Among 8 crystals of three elements, I searched for a formation energy of -0.2635 eV/atom within 0.0600 eV/atom, running revPBE+D3(BJ) in VASP for one candidate at a time. For guidance, the known mean atomic mass of every candidate is listed below.

```
candidate	structure	mean atomic mass (u)
BaCa3O	Pm-3m	55
Bi2TeSe	P3m1	156
Al4As3P	P-43m	45
Ga2TeSe	R3m	87
SrMg2F6	P-3m1	28
AgHF2	R-3m	37
SiGeO4	P6_3mc	27
Al4AsP3	P-43m	34
```

Earlier results for crystals of three elements show that those with a higher mean atomic mass mostly have a higher formation energy. That guides the choice here.

AgHF2 first: -1.1701 eV/atom. Since the value is too low, a higher mean atomic mass is needed. BaCa3O, with 55 u, gives -0.8382 eV/atom. A straight line through the last two results puts the target at a mean atomic mass of about 86 u. The closest remaining candidate is Ga2TeSe (87 u), which gives -0.3892 eV/atom. Too low, so next a crystal with a higher mean atomic mass: Bi2TeSe (156 u), which gives -0.2727 eV/atom. That is close enough to -0.2635 eV/atom to be within the tolerance, so this crystal is the one sought.